Selecting among crystals of space group P6_3/mmc that contain oxygen by minimum direct gap

Out of 8 crystals of space group P6_3/mmc that contain oxygen, one with a minimum direct gap of 3.25 eV is wanted, within 0.06 eV. The minimum direct gap of each candidate is calculated separately, with WC in FLEUR MaX-R8.1. The structures used here come from an earlier relaxation with PBE. The table below lists the mean atomic mass of each candidate, which is already known.

```json
[
  {"candidate": "LaAlO3", "mean atomic mass (u)": 42.78},
  {"candidate": "GaBiO3", "mean atomic mass (u)": 65.34},
  {"candidate": "MgO", "mean atomic mass (u)": 20.15},
  {"candidate": "AlAuO2", "mean atomic mass (u)": 63.99},
  {"candidate": "LuGaO3", "mean atomic mass (u)": 58.54},
  {"candidate": "GaAgO2", "mean atomic mass (u)": 52.40},
  {"candidate": "GaInO3", "mean atomic mass (u)": 46.51},
  {"candidate": "ScGaO3", "mean atomic mass (u)": 32.54}
]
```

Earlier results for crystals of space group P6_3/mmc that contain oxygen show that those with a higher mean atomic mass mostly have a smaller minimum direct gap. This guides the choice of candidates.

1. Starting with LuGaO3, the calculated minimum direct gap is 2.51 eV.
2. This is too low, so the next candidate has a lower mean atomic mass: LaAlO3, whose mean atomic mass is 42.78 u. It gives 3.21 eV.

With this result, the search for a crystal near 3.25 eV is complete.